**Screening of crystals of space group P-4m2 for a given maximum zone-centre phonon frequency without LO shift**

Calculations with SevenNet-l3i5+D3(BJ) in SevenNet 0.13.0 are used to find which of 14 crystals of space group P-4m2 has a maximum zone-centre phonon frequency without LO shift of 180.6 cm⁻¹ to within 20.0 cm⁻¹, treating one candidate at a time. Earlier calculations provide the volume per atom for every candidate. These values are given in the following table.

```
candidate   volume per atom (Å³)
GaInAs2                   25.713
SiSnS4                    23.094
ScNbO4                    10.639
ScTaO4                    10.499
SiPbS4                    22.821
HgIF                      28.258
MgHgI4                    39.702
HgIBr                     37.478
Ti2NiPtGe2                15.897
LuTaO4                    10.912
Hf2NiPtGe2                17.760
GaInSb2                   31.491
SiGeS4                    21.552
LuNbO4                    11.051
```

Earlier results for crystals of space group P-4m2 show that those with a larger volume per atom mostly have a lower maximum zone-centre phonon frequency without LO shift. This guides the choice of candidates.

Beginning with GaInAs2, the calculation yields a maximum zone-centre phonon frequency without LO shift of 223.9 cm⁻¹.

Because the result lies above the target, the choice falls on a crystal with a larger volume per atom, namely HgIF (28.258 Å³). The calculated value is 354.4 cm⁻¹.

With HgIF, the search moved away from the target rather than toward it, in contradiction to the rule of thumb. Evidently more than the volume per atom is involved. The search is carried on from here. Since the value exceeds the target, the next candidate should have a larger volume per atom. The calculation for HgIBr, whose volume per atom is 37.478 Å³, gives 140.5 cm⁻¹.

Because the result lies below the target, the choice falls on a crystal with a smaller volume per atom, namely GaInSb2 (31.491 Å³). The calculated value is 191.6 cm⁻¹.

The result matches the target of 180.6 cm⁻¹ within the tolerance, so this crystal is the one sought, found after four runs.